One of 13 crystals of space group Pm that contain oxygen is to be found whose effective electron mass is 0.78 mₑ, to within 0.03 mₑ. LDA calculations in SIESTA treat one candidate at a time.

Table: band gap for each candidate, from earlier calculations.

```
candidate       band gap (eV)
MgZn3Cd4O8               0.33
MgCdSn2O4                0.51
MgBe3O4                  5.63
Li2H2SO                  3.09
MgZn2GaInO6              1.07
Zr3Si4SnS2O14            1.47
K8Si3SnO12               3.18
Mg2ZnCdS3O               1.19
TaV2SbO10                1.28
Mg2Zn4GaIn3O12           0.91
Mg2ZnCdSO3               0.71
Zr2HfTiO8                3.36
K8SiSn3O12               2.37
```

For crystals of space group Pm that contain oxygen, a larger band gap has mostly gone with a larger effective electron mass in earlier results, and the choice follows this. The first candidate is MgCdSn2O4. Its effective electron mass comes out as 0.42 mₑ. To raise the result, the next crystal has a larger band gap: Zr3Si4SnS2O14, 1.47 eV, giving 0.77 mₑ. This matches the target of 0.78 mₑ, so this crystal is the one sought. The search ends after two runs.